### A target effective hole mass among crystals that contain sulfur

Let's find which of 12 crystals that contain sulfur reaches an effective hole mass of 0.25 mₑ, within 0.01 mₑ. The effective hole mass of each candidate comes from PBEsol+D3 in GPAW 26.7.0, one at a time. The structures weren't relaxed again. They had been relaxed with PBE+D3(BJ) before.

We can start from what earlier calculations tell us, namely the band gap of each candidate:

```
candidate	band gap (eV)
Al4Te2SeS (P3m1)	0.799
GaInS2 (R3m)	0.837
Ga4Te2SeS (P3m1)	0.415
Ga3SeS2 (C2/m)	1.122
Al2SeS (P-6m2)	1.171
GaS (P6_3/mmc)	1.430
GeS2 (P4_2/nmc)	0.979
In2SeS (P-6m2)	0.343
GaIn3S4 (P3m1)	0.673
Al8Se5S3 (P3m1)	1.112
Al4Se3S (P3m1)	1.141
In2SeS (P-3m1)	0.417
```

We can lean on what is known for crystals that contain sulfur. There, those with a larger band gap have mostly shown a larger effective hole mass, and this guides the choice.

1. For the first run we take Ga3SeS2 and get 0.31 mₑ.
2. Since that's too high, we look for a smaller band gap. For Al8Se5S3 the band gap is 1.112 eV, and the result is 0.47 mₑ.
3. The rule of thumb doesn't hold for Al8Se5S3: the result got further from the target, so other things matter besides the band gap. Since that's too high, we look for a smaller band gap. For GaInS2 the band gap is 0.837 eV, and the result is 0.27 mₑ.
4. A straight line through the last two results puts the target at a band gap of about 0.809 eV. Of the crystals left, Al4Te2SeS comes nearest with 0.799 eV, and it gives 0.37 mₑ.
5. Against what the rule of thumb suggests, Al4Te2SeS takes us further from the target, which shows the band gap isn't the whole story. Since that's too high, we look for a smaller band gap. For GaIn3S4 the band gap is 0.673 eV, and the result is 0.25 mₑ.

Since the result is within the tolerance of the target value, this is the crystal we wanted.